The search covers 13 crystals that contain bismuth, with the aim of finding a band gap of 1.672 eV (tolerance 0.100 eV). Candidates were calculated one after another with SCAN in VASP.

The formation energy of each candidate, taken from earlier calculations, is listed below.

| candidate | structure | formation energy (eV/atom) |
|---|---|---|
| SnPbBi2O6 | Pmm2 | −1.23 |
| YRuBi | half-Heusler | −0.34 |
| InBi | NiAs type | 0.03 |
| Ca6SiBiN2 | Fm-3m | −0.97 |
| Ca2BiI | P3m1 | −1.31 |
| InBi | R-3m | 0.14 |
| Ta2PbBi2O9 | I4/mmm | −2.23 |
| CsMo2BiO8 | P-3m1 | −2.04 |
| AlBiO3 | I4/mcm | −2.27 |
| InTlBi2 | P4/mmm | 0.07 |
| TaPb2BiO6 | C2/m | −1.90 |
| Sr2TaBiO6 | C2/m | −2.78 |
| InAgBi2 | P-6m2 | 0.09 |

Among crystals that contain bismuth, a higher formation energy has mostly gone with a smaller band gap in earlier results, and the selection was made accordingly.

First, Ta2PbBi2O9 was calculated. The result is 2.066 eV. To lower the result, a candidate with a higher formation energy was selected: TaPb2BiO6, with −1.90 eV/atom. It gives 1.919 eV. Linear estimate: a formation energy of about −1.35 eV/atom. Nearest remaining candidate: Ca2BiI, with −1.31 eV/atom. Result: 1.696 eV. With this result within the tolerance, the search is complete. It required three runs.